This brief records a search among 13 crystals that contain zinc for a formation energy of -2.344 eV/atom (tolerance 0.090 eV/atom). Each candidate is calculated in turn with SIESTA at the RPBE level. The mean atomic mass of each candidate is already known and is listed below.

| candidate | mean atomic mass (u) |
|---|---|
| ZnCd3Hg2Se5S (P3m1) | 103 |
| MgZnO2 (Cm) | 30 |
| MgZnO2 (Pmc2_1) | 30 |
| Y6ZnAg (P-6m2) | 88 |
| ZnBe2Cd3Se5S (P3m1) | 71 |
| ZnNiPCl (I-4m2) | 48 |
| ZnCdO2 (P4/mmm) | 52 |
| Mg3ZnO4 (Pm-3m) | 25 |
| Mg3ZnO4 (Cmmm) | 25 |
| MgZnO2 (P3m1) | 30 |
| ZnCd3Se2S2 (P3m1) | 78 |
| ZnBe3Te3S (R3m) | 63 |
| Mg2Zn3Cd2Se7 (R3m) | 73 |

Earlier results for crystals that contain zinc show that those with a higher mean atomic mass mostly also have a higher formation energy. This relation guides the choice of the next candidate.

For the first candidate, MgZnO2 (Pmc2_1), the formation energy comes out as -1.982 eV/atom. The result is too high, so a crystal with a lower mean atomic mass is taken next: Mg3ZnO4 (Pm-3m), with a mean atomic mass of 25 u. It gives -2.398 eV/atom. This candidate satisfies the target within the tolerance, which completes the search after two runs.